Which of 13 crystals of two elements has a density of 7.18 g/cm³, within 0.40 g/cm³? We calculate the density for one candidate at a time, with LDA in ABINIT.

The mean atomic mass of each candidate is already known:

| candidate | structure | mean atomic mass (u) |
|---|---|---|
| CuAu | R-3m | 130.26 |
| SnO2 | R-3m | 50.24 |
| MgB2 | P6/mmm | 15.31 |
| BAs | zinc blende | 42.87 |
| TiO | WC type | 31.93 |
| YSb | rock salt | 105.33 |
| TiSe | NiAs type | 63.42 |
| TiW | Cmmm | 115.85 |
| NbB2 | P6/mmm | 38.18 |
| LaS | rock salt | 85.48 |
| CaF2 | CdI2 type | 26.02 |
| AlCl | rock salt | 31.22 |
| BP | zinc blende | 20.89 |

Earlier results for crystals of two elements show that those with a higher mean atomic mass mostly have a higher density. This guides the choice. We start with CuAu. Its density comes out as 15.37 g/cm³. Since the value is too high, we pick SnO2, whose mean atomic mass is lower at 50.24 u. The result is 6.91 g/cm³. The target of 7.18 g/cm³ is met, and the search ends with this crystal.